Calculations with PBE in GPAW 26.7.0 are used to locate the share of In replaced by Ga at which InTe (I4/mcm) has a mean nearest-neighbour distance of 2.853 Å, within 0.001 Å. Calculations are available only at 0, 25, 50, 75 and 100 %.

The initial run is made at 25 % and gives 3.031 Å. Since the result is too high and its dependence on the setting is not yet known, a second run follows at 0 %. It yields 3.039 Å. Since the step took the result further from the target, the next run goes the opposite way, to 50 %. The result is 2.906 Å. A linear estimate from the last two runs places the target near 70 %. The closest setting that can be used is 75 %, and it yields 2.857 Å. Since the last step did not go far enough, the setting is advanced to 100 %, which yields 2.851 Å. The search ends without a suitable setting. The target 2.853 Å lies between the results for the neighbouring settings 75 % and 100 %, but neither falls within the tolerance. The closest is 100 %, with 2.851 Å, and a straight line between the two results reaches the target at about 92 %.